We want the biaxial strain in the (001) plane at which LaS (rock salt) has a Fermi velocity of 7.234 ×10⁵ m/s, to within 0.010 ×10⁵ m/s. To find it we run r2SCAN in the unnamed code at several settings. The setup allows runs at -2.4, -1.6, -0.8 and 0 % and at nothing in between.

Our first setting is 0 %. It gives 7.147 ×10⁵ m/s. With the first run at an end of the range and its value too low, there is just one side left to search. Next in line is -0.8 %, giving 7.237 ×10⁵ m/s.

That is close enough to 7.234 ×10⁵ m/s to count, so the search ends after two runs. Interpolation between our runs puts the exact value of 7.234 ×10⁵ m/s at roughly -0.773 %.